# The elastic constant C44 of crystals that contain scandium and the search for a match

Which of 12 crystals that contain scandium has an elastic constant C44 of 100 GPa, within 3 GPa? We calculate the elastic constant C44 for one candidate at a time, with SevenNet-0 in SevenNet.

Earlier calculations give the volume per atom of each candidate. The table lists them.

```
candidate,structure,volume per atom (Å³)
LaScO3,cubic perovskite,13.6
La2ScTiO6,P4/mmm,12.9
La2ScAlO6,R-3,12.3
Sc2Zn2CdO6,R3m,13.3
YSc2Al2N5,R3m,11.0
Lu3Sc5Te,P-62m,25.8
Sc2GaInO6,P-6m2,12.4
Sc4InN5,R-3m,11.7
NaMg4Sc,F-43m,25.5
ScNiGe,P-62m,15.6
ScAl4GaN6,P3m1,11.4
ScAl2InN4,P-42m,12.9
```

Earlier results for crystals that contain scandium show a pattern. Those with a larger volume per atom mostly have a lower elastic constant C44. This guides the choice of the next candidate.

1. La2ScAlO6 comes first. It gives 36 GPa.
2. That is too low. So the next crystal should have a smaller volume per atom. We pick YSc2Al2N5, with 11.0 Å³. It gives 102 GPa.

That is close enough to 100 GPa. The search among the crystals ends here.